For TaWC2 (Pmm2), we search for the biaxial strain in the (001) plane that gives a mean nearest-neighbour distance of 2.2215 Å within 0.0020 Å. The calculations use PBE in VASP. Calculations are possible at -1, 0, +1 and +2 % and at no intermediate or further settings.

Our first run uses +1 % and returns 2.2327 Å. So far the result is too high, and stretching a crystal usually moves its atoms apart. The search therefore continues with 0 % and obtains 2.2222 Å. The result meets the target within the tolerance, and the search stops after two runs.